### Crystals of three elements: locating a crystal with a prescribed minimum direct gap

To identify a crystal with a minimum direct gap of 0.7 eV (tolerance 0.1 eV) among 15 crystals of three elements, r2SCAN calculations were run in VASP 6.6.1 for one candidate at a time. All crystal structures had been relaxed with PBE before these calculations.

Known values of the mean atomic mass for all candidates were as follows.

```
candidate,structure,mean atomic mass (u)
SnPb4Se5,R-3m,134.24
Al2GaN3,Cm,27.62
AlBiO4,P6_3mc,49.99
MgTiO3,I4/mcm,24.03
Y6TeO12,R-3,44.90
CsBiO2,C2/c,93.47
SiSn3O8,P2/m,42.68
LiNbO3,C2/m,29.57
AlIn3As4,P-43m,83.89
HfGeO3,Amm2,59.82
Al3GaO6,Cm,24.67
Mn2BiBr,P-6m2,99.69
NbNO,I4_1md,40.97
SnPS3,P2_1/c,49.17
GeSiC2,R3m,31.18
```

Earlier results for crystals of three elements had shown a tendency for those with a higher mean atomic mass to have a smaller minimum direct gap, and the search made use of this.

The initial candidate, SiSn3O8, gave a minimum direct gap of 1.7 eV.

Since the value exceeded the target, the next candidate had a higher mean atomic mass. This was HfGeO3 (59.82 u), which gave 3.4 eV.

With HfGeO3, the value departed from the target, contrary to the guide. Since the mean atomic mass was evidently not the only influence, more candidates were tried. The next candidate, SnPb4Se5, was chosen for its higher mean atomic mass of 134.24 u, because the previous value was too high. It gave 0.5 eV.

Since the value fell short of the target, the next candidate had a lower mean atomic mass. This was Mn2BiBr (99.69 u), which gave 0.7 eV.

This value agreed with the target of 0.7 eV within the tolerance, and the crystal was taken as the one sought.